**Adjusting the biaxial strain in the (0001) plane to obtain a target volume per atom for Ti3Mo3Si2C4 (P3m1)**

The question addressed here was at which biaxial strain in the (0001) plane the volume per atom of Ti3Mo3Si2C4 (P3m1) would equal 11.733 Å³ to within 0.020 Å³. It was answered with PBEsol calculations in GPAW. The grid of settings comprised -0.8, 0, +0.8 and +1.6 % only.

The initial setting was +0.8 %, giving 11.773 Å³. The value obtained so far was too high. Since stretching a crystal usually gives it more volume, the next run used -0.8 %, which gave 11.579 Å³. The target lay between the results at -0.8 % and +0.8 %, so the next run was made at 0 %, between them. It gave 11.678 Å³. No setting met the tolerance. The target of 11.733 Å³ lay between the results for 0 % and +0.8 %, which are neighbouring settings, but neither result was close enough. The closer one was +0.8 %, with 11.773 Å³. Linear interpolation between the two results placed the target at about +0.46 %.